This section searches 12 crystals of space group Cm for one with a volume per atom of 12.326 Å³ to within 0.700 Å³, calculating the volume per atom of each candidate in turn with r2SCAN in the unnamed plane-wave code. Each candidate is listed with its mean atomic mass, which is already known.

```
candidate	mean atomic mass (u)
ZnGaCuS3	49.1
AlGaO3	28.9
Ge5C7	37.3
Co3Rh2Ir	95.8
Ga2AsN	57.1
AlGaIn2As4	78.3
Al5In3Sb4As4	79.1
SiSnC8	24.3
MgCd2CoO4	46.5
Al3Ga2InAs2P4	50.7
Al4Ga2As3P2N	45.7
AlGaIn4As6	83.8
```

For crystals of space group Cm, earlier results indicate that the volume per atom is mostly larger when the mean atomic mass is higher. This is used to select candidates.

Starting with Al5In3Sb4As4 gives 28.754 Å³. Too high. Moving to a lower mean atomic mass, SiSnC8 (24.3 u) is calculated next and gives 8.250 Å³. From the last two results, a linear estimate places the target at a mean atomic mass of about 35.2 u. The candidate nearest to this is Ge5C7, with a mean atomic mass of 37.3 u. It gives 12.303 Å³. This meets the target within the tolerance, and the search among the crystals ends here.